**Selecting from crystals of four elements by minimum direct gap**

Aim of this series: pick out, from 13 crystals of four elements, a crystal with a minimum direct gap of 4.21 eV within 0.20 eV, calculating one candidate at a time with PBE+D3(BJ) in Quantum ESPRESSO 7.5. The crystal structures had been relaxed with PBEsol before these calculations. Before the runs, the mean atomic mass of all candidates was available, as follows.

<table>
<tr><th>candidate</th><th>mean atomic mass (u)</th></tr>
<tr><td>MgZnCdO3 (P3m1)</td><td>41.7</td></tr>
<tr><td>Cd2HgSe2S (Imm2)</td><td>102.6</td></tr>
<tr><td>NaMgHBr2 (Pmmm)</td><td>41.6</td></tr>
<tr><td>AlGaIn2Se6 (Cm)</td><td>80.0</td></tr>
<tr><td>Zn3CdTe3Se (Pmm2)</td><td>96.3</td></tr>
<tr><td>AlGa2In3N6 (P3m1)</td><td>49.6</td></tr>
<tr><td>SrCaPI (Pmm2)</td><td>71.4</td></tr>
<tr><td>ZnHgPI (Pmm2)</td><td>106.0</td></tr>
<tr><td>Ba6SiSnO10 (I-42m)</td><td>62.8</td></tr>
<tr><td>Ba2CaB2O6 (C2/m)</td><td>39.3</td></tr>
<tr><td>Al2GaAsP2 (Imm2)</td><td>43.4</td></tr>
<tr><td>AlGa4In2P7 (Imm2)</td><td>53.7</td></tr>
<tr><td>Ga2In2AsP3 (R3m)</td><td>67.1</td></tr>
</table>

For crystals of four elements, earlier results showed mean atomic mass and minimum direct gap moving in opposite directions: where the mean atomic mass was higher, the minimum direct gap was mostly smaller. The candidates were chosen accordingly.

1. The first crystal calculated was Al2GaAsP2, with a result of 1.61 eV.
2. Too low, so a crystal with a lower mean atomic mass was taken next: Ba2CaB2O6 (mean atomic mass 39.3 u). It gave 4.29 eV.

That matched the target of 4.21 eV within the tolerance, and the search among crystals stopped here.